## Choosing the biaxial strain in the (010) plane for a set density in NiCu8Ag6Pt (Pm)

The question is which biaxial strain in the (010) plane brings the density of NiCu8Ag6Pt (Pm) to 10.83 g/cm³ within 0.03 g/cm³. It is answered by runs with PBEsol in the unnamed code. The available settings are limited to -2.4, -1.2, 0, +1.2 and +2.4 %.

The search begins at 0 %, which gives 10.73 g/cm³. So far the value is too low. It is known that stretching a crystal usually lowers its density. This points to -2.4 % as the next setting. The result is 10.95 g/cm³. The linear estimate from the last two runs is about -1.1 %. The next run uses the nearest available setting, -1.2 %, and gives 10.84 g/cm³. This matches the target of 10.83 g/cm³ within the tolerance. The search stops here.